Which of 13 films with (001) faces has an electron affinity of 2.03 eV, within 0.10 eV? We calculate the electron affinity with PBE0@PBE in GPAW, one candidate after another. The calculations start from crystal structures relaxed with PBEsol.

For each candidate, the band gap is already known from earlier calculations:

| candidate | crystal structure | film | band gap (eV) |
|---|---|---|---|
| RbCl(001) | rock salt | 13.1 Å | 6.811 |
| MgWO4(001) | P2/c | 9.9 Å | 5.737 |
| Hg2P3Cl(001) | C2/c | 11.2 Å | 1.115 |
| SnF2(001) | P4_12_12 | 10.2 Å | 4.627 |
| Mg2ZnO3(001) | I4/mmm | 19.0 Å | 4.777 |
| ZrGeO4(001) | I4_1/a | 5.3 Å | 6.364 |
| SnO2(001) | rutile | 6.4 Å | 3.216 |
| YNbO4(001) | P2/c | 5.3 Å | 6.818 |
| MgZnO2(001) | I4_1/amd | 10.6 Å | 3.882 |
| Al4GeO8(001) | C2/m | 7.6 Å | 4.404 |
| TaNO(001) | P2_1/c | 7.7 Å | 3.837 |
| BiS2(001) | C2/m | 4.4 Å | 2.942 |
| La2CdSnO6(001) | P2_1/c | 6.0 Å | 4.245 |

Among films with (001) faces, a larger band gap mostly goes with a smaller electron affinity, according to earlier results. The search uses this to pick the next candidate.

For the first candidate, SnO2(001), the calculation yields 5.52 eV. The value exceeds the target, so we move to YNbO4(001), whose band gap of 6.818 eV is larger. It gives 2.02 eV. This crystal is the one the search looks for, so it ends here.